Mean nearest-neighbour distance of SnO2 (rutile) as a function of biaxial strain in the (001) plane, and where it meets the target

We want to know at which biaxial strain in the (001) plane the mean nearest-neighbour distance of SnO2 (rutile) comes to 2.0481 Å, give or take 0.0010 Å. The calculations were done with PBEsol in VASP 6.6.1. I should say that runs are possible at -1.5, -1, -0.5 and 0 % and at nothing in between.

The first run was at -0.5 %, with a result of 2.0573 Å.
The value so far is too high. Since stretching a crystal usually moves its atoms apart, the next setting belongs on the side that corrects this, so I tried -1.5 %, which gives 2.0382 Å.
The linear estimate from the two latest runs is about -0.98 %. At -1 %, the nearest setting available, the result was 2.0476 Å.
That meets the target within the tolerance, so there was no need to go further. In all, the search used three runs.